The aim is to find the strain along [001] under uniaxial stress at which the band gap of HfO2 (P2_1/c) reaches 4.04 eV, to within 0.01 eV. The band gap is calculated with optB88-vdW in CP2K. Before these calculations, the crystal structures were relaxed with PBEsol. Calculations are available only at the following settings: -3, -2, -1 and 0 %.

At -3 %, the first run yields 4.28 eV. The first run was made at a setting at one end of the range, and its value was too high, so only settings on one side remain. The next run therefore uses -1 %, which gives 4.09 eV. That moved towards the target without reaching it, so the search goes further, to 0 %, which gives 4.04 eV. As this falls within the tolerance, the search is complete.